A series of PET-OMAD-S calculations with UPET 0.3.1 was used to identify the share of Al replaced by Cu at which the lattice parameter a of TiAl (P4/mmm) comes to 2.7211 Å, within 0.0010 Å. Calculations are available only at the following settings: 0, 25, 50, 75 and 100 %.

The search started at 50 % with a result of 2.7250 Å. This lies above the target. A second run at 75 %, needed to determine the direction of change, yields 2.7216 Å. The tolerance is thus satisfied, and the search terminates after two runs.